One by one, 13 crystals of space group Cmmm are calculated with SevenNet-l3i5 in SevenNet, with the goal of finding a Debye temperature of 335.8 K within 10.0 K. For each candidate, the table below lists the mean nearest-neighbour distance obtained in earlier calculations.

| candidate | mean nearest-neighbour distance (Å) |
|---|---|
| Mg3ZnF8 | 2.018 |
| TiMo3 | 2.715 |
| ZrTi2C | 2.147 |
| ZrTeO4 | 2.146 |
| Hg4TeSe3 | 2.920 |
| HfTeO4 | 2.118 |
| Zn2SeO | 2.131 |
| Ba3Zr2HfO9 | 2.285 |
| ThLaPt4Si4 | 2.615 |
| AlCu2Pt | 2.584 |
| YAl3N4 | 2.085 |
| TiTeO4 | 2.021 |
| Zr2HfSiO8 | 1.939 |

Earlier results give a useful pointer here: among crystals of space group Cmmm, those with a larger mean nearest-neighbour distance tend, in most cases, to have a lower Debye temperature. The search starts with YAl3N4, whose Debye temperature is found to be 642.9 K. As the value is too high, the next candidate should have a larger mean nearest-neighbour distance. For ThLaPt4Si4, with 2.615 Å, the calculation gives 235.0 K. A straight line through the last two results puts the target at a mean nearest-neighbour distance of about 2.484 Å. Among the remaining candidates, AlCu2Pt comes nearest, at 2.584 Å, and it gives 288.4 K. Since the value is too low, we move to a crystal with a smaller mean nearest-neighbour distance, namely Ba3Zr2HfO9 at 2.285 Å. Its result is 493.9 K. The search can be summarised briefly. Its guiding rule and the values found so far indicate a mean nearest-neighbour distance between 2.285 Å and 2.584 Å for the wanted crystal. No candidate left to try has a value in that window, and so the search concludes without a result. Across the four runs, the value nearest the mark was 288.4 K, obtained for AlCu2Pt.